## Search over strain along [0001] under uniaxial stress for a chosen band gap of AlIn2N3 (P-3m1)

We want the strain along [0001] under uniaxial stress at which AlIn2N3 (P-3m1) has a band gap of 1.203 eV, to within 0.010 eV. To find it we run PBEsol in VASP at several settings. The setup allows runs at -2.4, -1.2, 0, +1.2 and +2.4 % and at nothing in between.

The first run, at +1.2 %, gives 1.045 eV. That is too low, and a single run does not tell us which way to go, so we make a second run at −1.2 %. It gives 1.201 eV. This is within the tolerance, and the search is complete after two runs.